The aim was to find the biaxial strain in the (001) plane at which the mean nearest-neighbour distance of TaNi3Si3Ge (Pm) reached 2.3662 Å, within 0.0008 Å. This was done with PBEsol calculations in VASP. Only the settings -0.75, 0, +0.75 and +1.5 % were available for the runs.

A first run was made at 0 % and gave 2.3546 Å. The value so far was too low. Since stretching a crystal usually moves its atoms apart, the next run used +1.5 %, which gave 2.3657 Å. Since this fell within the tolerance, the search stopped after two runs.